Among 13 crystals that contain titanium, a crystal is sought whose density equals 7.2 g/cm³, within 0.2 g/cm³. Each candidate is calculated in turn with vdW-DF-cx in SIESTA 5.4.2.

The table below gives the mean atomic mass of each candidate, which is available in advance.

| candidate | structure | mean atomic mass (u) |
|---|---|---|
| SrTiNi2As2 | R3m | 67 |
| TiSi2 | fluorite | 35 |
| ZrTiSi2O8 | Pmm2 | 27 |
| ZrTiPb2O6 | P4mm | 65 |
| HfTi3N4Cl4 | Cmm2 | 43 |
| TiIn | CsCl type | 81 |
| TiWO4 | Pmn2_1 | 49 |
| Ti3Pd | Pm-3n | 63 |
| TiMo4Te6Se4 | P3m1 | 101 |
| TiCu | P4/nmm | 56 |
| TiZnCu2Se4 | I-42m | 70 |
| Ti2NbN3 | Cmmm | 38 |
| ZrTiTa12 | R-3 | 165 |

Among crystals that contain titanium, a higher mean atomic mass has mostly gone with a higher density in earlier results. The choice of candidate follows this.

1. For the first candidate, TiCu, the density comes out as 6.7 g/cm³.
2. The value is below the target. Moving to a higher mean atomic mass, the search turns to Ti3Pd (63 u), which gives 6.6 g/cm³.
3. The rule of thumb fails for Ti3Pd, whose result moved away from the target, indicating that the mean atomic mass does not account for everything. More candidates follow. Since the result falls short of the target, the next candidate is SrTiNi2As2, with a higher mean atomic mass of 67 u. Its result is 6.1 g/cm³.
4. With SrTiNi2As2, the value moves away from the target despite the rule of thumb, so the mean atomic mass cannot be all that counts. The search proceeds. Because the last result is too low, TiIn is chosen next for its higher mean atomic mass, 81 u. It yields 7.1 g/cm³.

Since its value falls within the tolerance, this crystal is the one sought.